Calculations with rev-vdW-DF2 in VASP are used to find out which pressure brings the lattice parameter a of ZrWSeS3 (P3m1) to 3.4128 Å, to within 0.0040 Å. It should be kept in mind that runs are possible only at 0, 2, 4 and 6 GPa.

A first run is made at 0 GPa, and it gives 3.4726 Å. At this stage the value is too high. Since pressure usually shortens the lattice parameters, the search moved to 2 GPa, and the calculation there gave 3.4402 Å. Drawing a straight line through the last two results puts the target at about 3.7 GPa. The closest available setting is 4 GPa, and there the value is 3.4116 Å. This meets the target of 3.4128 Å within the tolerance, and the search ends.